This entry tracks a search over pressure for CaZrO3 (cubic perovskite). The target is a lattice parameter a of 4.111 Å within 0.002 Å, and each run uses PET-OMat-S in UPET. Of all possible settings, only 0, 1.5, 3 and 4.5 GPa can be used in a run.

At 0 GPa, the first calculation returns 4.137 Å. Current result is too high, and pressure usually shortens the lattice parameters. That points to 1.5 GPa, which comes out at 4.124 Å. Fitting a straight line to the last pair of runs points to about 3.0 GPa. At 3 GPa, the nearest setting on offer, the result is 4.111 Å. That is within tolerance, so the search stops here.